**Search among crystals of two elements for a given minimum direct gap**

The question is which of 10 crystals of two elements reaches a minimum direct gap of 0.97 eV, within 0.20 eV. Each candidate is calculated in turn, with r2SCAN+rVV10 in VASP. The structures used here come from a relaxation with LDA. That step came first.

Each candidate's mean atomic mass is already available:

| candidate | mean atomic mass (u) |
|---|---|
| MgO (P4_2/mnm) | 20 |
| SiO2 (P4_12_12) | 20 |
| AlN (wurtzite) | 20 |
| HfSe2 (P4_2/nmc) | 112 |
| MgO (zinc blende) | 20 |
| K2Se3 (Cmc2_1) | 63 |
| ZnO (P4_2/mnm) | 41 |
| AlN (zinc blende) | 20 |
| SiO2 (rutile) | 20 |
| SiGe (zinc blende) | 50 |

The choice uses a trend seen before in crystals of two elements. Crystals of this kind with a higher mean atomic mass mostly have a smaller minimum direct gap. Start with SiO2 (rutile). The run gives 6.61 eV. The result is too high. Next is a crystal with a higher mean atomic mass: HfSe2, with 112 u. It gives 0.45 eV. Below the target. Next candidate: K2Se3, with a lower mean atomic mass of 63 u. Result: 1.00 eV. The result is within the tolerance. This crystal is the answer. The search took three runs.